Calculations with PBEsol in Quantum ESPRESSO are used to find the biaxial strain in the (001) plane at which the density of SrRuO3 (I4/mcm) matches 6.614 g/cm³, with a tolerance of 0.010 g/cm³. Runs were possible at -1.5, 0, +1.5 and +3 % only, and the discussion below is confined to these settings.

At +1.5 %, the initial calculation yields a value of 6.499 g/cm³.

At -1.5 %, the calculation gives 6.725 g/cm³. This setting was selected because the preceding value was too low and because stretching a crystal usually lowers its density.

From the last two runs, a linear estimate gives about 0.0 %. Of the available settings, 0 % lies closest, and it yields 6.610 g/cm³.

This lies within the tolerance, and the search therefore ends after three runs.